**Finding the biaxial strain in the (100) plane that gives BaZrS3 (Pnma) the right mean nearest-neighbour distance**

Calculations with r2SCAN in the unnamed code are used to track down the biaxial strain in the (100) plane at which the mean nearest-neighbour distance of BaZrS3 (Pnma) comes to 2.6744 Å, allowing a margin of 0.0008 Å. Runs are available at 0, +1, +2 and +3 % and at no other settings.

The search begins at 0 %, where the result is 2.6585 Å. It is known that stretching a crystal usually moves its atoms apart. Since the value found so far is too low, the search shifts accordingly to +2 %, where the result is 2.6695 Å. On a linear estimate, the target lies at about +2.9 %. The nearest setting that can be used is +3 %, and it gives 2.6748 Å. That is within the tolerance, so the search ends there, after three runs.